The aim is a density of 6.13 g/cm³ for Al2Ru (Fddd), with a tolerance of 0.01 g/cm³. The required strain along [010] under uniaxial stress is located by a series of AM05 calculations in VASP. The settings considered here are restricted to 0, +1.2, +2.4 and +3.6 %.

At +1.2 %, a value of 6.22 g/cm³ is obtained.

It is known that stretching a crystal usually lowers its density. With the current value too high, the calculation was therefore repeated at +2.4 %, which yielded 6.18 g/cm³.

A straight line through the last two runs reaches the target at about +3.9 %. The nearest available setting, +3.6 %, gives 6.13 g/cm³.

The target is thus reached within the tolerance, and the search was completed after three runs.